### Finding the strain along [010] under uniaxial stress that gives Sc2GeTe2Se2 (Imm2) a wanted volume per atom

Here we search for the strain along [010] under uniaxial stress that gives Sc2GeTe2Se2 (Imm2) a volume per atom of 25.249 Å³, within 0.020 Å³, using PET-OMAD-S in UPET. Keep in mind that runs can be done at -1, -0.5, 0, +0.5 and +1 % and nowhere in between.

Start with +1 %: the result is 25.627 Å³. The current value is too high. Since stretching a crystal usually gives it more volume, we choose 0 %, and the result is 25.430 Å³. A linear estimate from the last two runs points to about -0.92 %, so we run at -1 %, the closest setting, and get 25.258 Å³. That is close enough to 25.249 Å³, so we stop.

Here are all the runs from this text, in the order they were carried out.

| strain (%) | volume per atom (Å³) |
|---|---|
| 1 | 25.627 |
| 0 | 25.430 |
| -1 | 25.258 |